There are 11 crystals that contain selenium to choose from. The aim is an effective hole mass of 2.27 mₑ, within 0.03 mₑ. Candidates are calculated one after the other with optB88-vdW in VASP. The structures used here come from an earlier relaxation with r2SCAN. The table below gives the band gap of each candidate, taken from earlier calculations.

```
candidate     structure  band gap (eV)
Al2CuAsSe2        I-4m2           0.78
Al2CuPSe2         I-4m2           1.06
Mg2PbSe2S        Cmc2_1           2.15
Li2In2SeS3           C2           1.96
Mg2HgSe2S        Cmc2_1           1.52
Al4Cu2AsPSe4       C222           0.91
Y2Se3              Immm           1.32
K3NaSe2O6           P-3           4.42
MgZnCd2Se4           Cm           0.95
ZrHf2SnSe8        I-42m           0.50
Cd6SeS5              Cm           0.85
```

Earlier results for crystals that contain selenium show a pattern. Those with a larger band gap mostly have a larger effective hole mass. This guides the choice of candidates.

A first calculation, for Y2Se3, gives an effective hole mass of 0.38 mₑ. Too low. We move to a larger band gap and select K3NaSe2O6, with 4.42 eV. There the value is 2.25 mₑ. This crystal meets the requirement, and the search ends.